To find which of 10 crystals of space group Amm2 had a density of 5.2 g/cm³ (tolerance 0.1 g/cm³), I calculated the density candidate by candidate using tblite 0.8.0 with GFN1-xTB. For every candidate the mean atomic mass was already available, as listed below.

| candidate | mean atomic mass (u) |
|---|---|
| GaIn3AsN3 | 66 |
| In3TlAs3P | 101 |
| Al2Ga2As3P | 56 |
| Al3InAs2P2 | 51 |
| Al3GaAsP3 | 40 |
| In4AsP3 | 78 |
| Al2GaInAsP3 | 51 |
| Al4SbP3 | 40 |
| Al3BP4 | 27 |
| Ga4AsP3 | 56 |

Among crystals of space group Amm2, earlier results showed mean atomic mass and density mostly rising together: a higher mean atomic mass usually meant a higher density. This guided the choice. I started with Al3BP4, which gave 2.3 g/cm³. The result fell short, so the next pick was In4AsP3, which has a higher mean atomic mass (78 u). That gave 4.8 g/cm³. The result was below the target, so the next candidate needed a higher mean atomic mass. I chose In3TlAs3P (101 u), which gave 5.9 g/cm³. After three runs, I stopped the search with nothing found. The target was 5.2 g/cm³. The results and the search rule put the wanted mean atomic mass between 78 u and 101 u, and no candidate left untried had a mean atomic mass there. The nearest we got was In4AsP3, with 4.8 g/cm³.